# Finding the shear strain between [1-100] and [11-20] that gives LuF3 (P-3m1) the wanted maximum zone-centre phonon frequency without LO shift

The goal is a maximum zone-centre phonon frequency without LO shift of 463.43 cm⁻¹ for LuF3 (P-3m1), within 1.00 cm⁻¹. We change the shear strain between [1-100] and [11-20] and calculate the maximum zone-centre phonon frequency without LO shift with PBEsol, using VASP. You can run the calculation at 0, +1.5, +3 and +4.5 %, but at no other setting.

At +3 %, the first run gives 456.99 cm⁻¹. The result is below the target. To find the direction, we run at +1.5 %. This gives 449.98 cm⁻¹. We draw a straight line through the last two results. It meets the target at about +4.4 %. We run at +4.5 %, the closest setting we have, and get 463.33 cm⁻¹. We are close enough to 463.43 cm⁻¹ now, so we stop. In total we made three runs.